SnPHS3 (single layer): setting the band gap by biaxial strain in its plane

The question is which biaxial strain in its plane brings the band gap of SnPHS3 (single layer) to 2.906 eV, within 0.005 eV. Calculations with HSE06@PBE in GPAW 26.7.0 answer it. Structure relaxation used a different method: PBEsol. Runs are possible only at 0, +0.8, +1.6 and +2.4 %.

First setting: 0 %. Result: 2.838 eV.

The first setting lay at the edge of the range. The resulting value was too low. The search could only continue in one direction. It continued with +1.6 %. The value there is 2.908 eV. The value falls inside the tolerance. The search took two runs in all.